**Exercise: matching a formation energy within a set of crystals that contain aluminium**

We are given 14 crystals that contain aluminium and need one with a formation energy of -1.3486 eV/atom, to within 0.1000 eV/atom. Candidates are calculated one by one using PBE in GPAW 26.7.0.

Here are the candidates together with their mean nearest-neighbour distance, taken from earlier calculations.

```
candidate	structure	mean nearest-neighbour distance (Å)
Ti2AlCu	P4/mmm	2.756
ScAlGa2As4	Pc	2.507
AlGa3In2As6	P3m1	2.521
Al2SiO5	C2/c	1.804
CaAl2SiPb	P3m1	2.701
AlAgAu	R3m	2.689
AlCoCuRh	F-43m	2.542
TiAl3	P4/mmm	2.796
LaAlSe3	I-4m2	2.662
Al3InP4	P-43m	2.415
TaNbAl2O8	Cm	1.877
Al2RhRu	Pm	2.588
ZrAl2	Fddd	2.705
Y2ScAlN4	I4/mmm	2.279
```

Here we rely on earlier results for crystals that contain aluminium, in which a larger mean nearest-neighbour distance mostly goes together with a higher formation energy.

For ZrAl2, the first candidate, the result is -0.2269 eV/atom.

Too high, then. Next is Y2ScAlN4, whose mean nearest-neighbour distance of 2.279 Å is smaller, and it yields -1.3599 eV/atom.

This is the crystal we were looking for, so the search ends.